We want the volume per atom of WC (P-6m2) to come to 10.14 Å³, within 0.03 Å³, by changing the biaxial strain in the plane normal to [001]. Calculations with r2SCAN in the unnamed plane-wave code show when it does. The choice is limited to -3, -2, -1.5, -1, -0.5 and 0 %, the only settings at which runs can be made.

The search begins at −1 %, which gives 10.25 Å³. The current value is too high. Since stretching a crystal usually gives it more volume, we choose −3 %, and the result is 9.91 Å³. Draw a straight line through the last two results: it hits the target near −1.65 %. The nearest setting we can use is −1.5 %, and it gives 10.16 Å³. The result is within the tolerance, so no more runs are needed. The search took three runs.